Problem: which of 13 crystals that contain aluminium has a density of 5.34 g/cm³ within 0.10 g/cm³? The density is calculated one candidate at a time with PET-OMat-S in UPET 0.3.1. The following table gives the known mean atomic mass of all candidates.

| candidate | structure | mean atomic mass (u) |
|---|---|---|
| Al4NiPd | P4/mmm | 46 |
| YAl4BN6 | P3m1 | 24 |
| TiAl | WC type | 37 |
| Al2TlAsC | P4mm | 69 |
| Al2SbAs2P | Cm | 59 |
| Al3RhN | Pm-3m | 40 |
| AlGaAg2Te4 | Pc | 103 |
| AlCo2Rh | Immm | 62 |
| AlInCuAuTe4 | I-4 | 114 |
| Al2In3Sb3As2 | Imm2 | 91 |
| Al4NiCu | P4/mmm | 38 |
| Al3In3Sb2AsP3 | Pmm2 | 70 |
| LaLuAl2O6 | R32 | 46 |

Among crystals that contain aluminium, a higher mean atomic mass has in earlier results mostly gone with a higher density. The choice of candidates follows this rule.

Calculation begins with Al2SbAs2P, which gives 3.81 g/cm³. Since the value lies below the target, Al2In3Sb3As2 is chosen for its higher mean atomic mass of 91 u. It yields 4.88 g/cm³. A linear estimate gives about 105 u for the mean atomic mass required. Among the candidates not yet calculated, AlGaAg2Te4 is closest at 103 u. Its result is 5.41 g/cm³. This is the crystal sought. The search is complete after three runs.